The biaxial strain in the (001) plane is to be found at which FeIrP (Amm2) has a volume per atom of 12.59 Å³, within 0.02 Å³. Calculations are done with PET-OMat-S in UPET. No settings other than -3, -2, -1 and 0 % are available for runs.

The first run is made at -1 %. Result: 12.72 Å³. So far the result is too high. It is known that stretching a crystal usually gives it more volume. The next setting was therefore -3 %, which gave 12.56 Å³. A run at -2 % follows, between -3 % and -1 %, whose results enclose the target. It gives 12.64 Å³. No available setting satisfies the tolerance. -3 % and -2 % are neighbours whose results enclose 12.59 Å³, but neither is close enough. -3 % is the closest, with 12.56 Å³. Linear interpolation between them gives about -2.6 %.